Finding the strain along [001] under uniaxial stress that gives Mg6ZnCdO8 (P4/mmm) its wanted band gap

Which strain along [001] under uniaxial stress gives Mg6ZnCdO8 (P4/mmm) a band gap of 1.438 eV, within 0.020 eV, is the question here, and calculations with PBEsol in GPAW settle it. We restrict the runs to -2, -1, 0, +1 and +2 %, and no intermediate settings are computed.

At 0 %, the first calculation yields 1.243 eV. The value lies below the target. One run alone does not reveal the direction, so we try -2 % next and obtain 1.431 eV. With this result inside the tolerance, the search concludes.